## Which biaxial strain in the (11-20) plane brings SiGe3 (R3m) to the target strain normal to the plane?

The aim is to find the biaxial strain in the (11-20) plane at which SiGe3 (R3m) reaches a strain normal to the plane of 0.584 %, to within 0.100 %. We use Tersoff calculations, run in LAMMPS. The workflow supports runs at -2.4, -1.2, +1.2 and +2.4 % and at no other settings.

We start at +2.4 %, which gives -1.146 %. The value so far is too low. Since a crystal that is stretched in a plane usually gets thinner across it, the next setting to try is +1.2 %, which gave -0.572 %. Drawing a straight line through the last two results puts the target at about -1.2 %. We run at -1.2 %, the closest setting available, and get 0.582 %. That is inside the tolerance for a target of 0.584 %, so we stop after three runs.